Goal: among 11 crystals that contain zinc, one with a band gap of 0.640 eV, within 0.050 eV. I run PBE+D3(BJ) in CP2K 2026.2 on the candidates one after the other. Before these runs, the structures were relaxed with PBEsol. The table below gives the mean atomic mass of each candidate, which I already had.

```json
[
  {"candidate": "Zn3TeSeS", "structure": "P3m1", "mean atomic mass (u)": 72},
  {"candidate": "ZnCd7S8", "structure": "P3m1", "mean atomic mass (u)": 69},
  {"candidate": "ZnCd7Te8", "structure": "P3m1", "mean atomic mass (u)": 117},
  {"candidate": "InGaZnO4", "structure": "R3m", "mean atomic mass (u)": 45},
  {"candidate": "MgZnCdS3", "structure": "P3m1", "mean atomic mass (u)": 50},
  {"candidate": "Zn2Cd4Se3S3", "structure": "Pm", "mean atomic mass (u)": 76},
  {"candidate": "MgZnO2", "structure": "R3m", "mean atomic mass (u)": 30},
  {"candidate": "Zn3Hg3Te4Se2", "structure": "P3m1", "mean atomic mass (u)": 122},
  {"candidate": "ZnCd2Se3", "structure": "P3m1", "mean atomic mass (u)": 88},
  {"candidate": "ZnCd7Se8", "structure": "P3m1", "mean atomic mass (u)": 93},
  {"candidate": "Mg2ZnCdO4", "structure": "C2/m", "mean atomic mass (u)": 36}
]
```

Previous results for crystals that contain zinc link a higher mean atomic mass with a smaller band gap in most cases, and I choose the next candidate with that in mind. Starting with Mg2ZnCdO4, I get a band gap of 1.870 eV. That is too high, so next is a crystal with a higher mean atomic mass: ZnCd7Se8, at 93 u. It gives 0.651 eV. Close enough to 0.640 eV. This is the one.